The task is to find, among 11 crystals that contain tantalum, one with a shear modulus of 189 GPa ± 4 GPa. Candidates are calculated one after another with PET-OMAD-S in UPET. The following values of formation energy come from earlier calculations on the candidates.

| candidate | structure | formation energy (eV/atom) |
|---|---|---|
| Ta5NbC3 | P31m | −0.64 |
| ZrTaWMoSi8 | P2 | −0.50 |
| TaV5N6 | P-62m | −1.29 |
| HfTa2Nb2C5 | Imm2 | −0.75 |
| TaNb3BiAsP2 | Pm | −0.57 |
| HfTa6NbC4 | Cm | −0.65 |
| Ti3TaNb2C6 | P2/m | −0.84 |
| Ta3Mo3CN5 | P2 | −0.89 |
| Ta2P3 | Pnma | −0.72 |
| TiTa2VC4 | P2/m | −0.72 |
| Ta3WMo2 | Amm2 | −0.08 |

In earlier results for crystals that contain tantalum, those with a higher formation energy mostly had a lower shear modulus. This trend is used to decide which candidate to try next.

The first candidate is TiTa2VC4, with a shear modulus of 166 GPa. The value is too low, so the search turns to a lower formation energy: Ta3Mo3CN5, at −0.89 eV/atom, gives 187 GPa. This crystal is the one that was looked for, so the search ends here.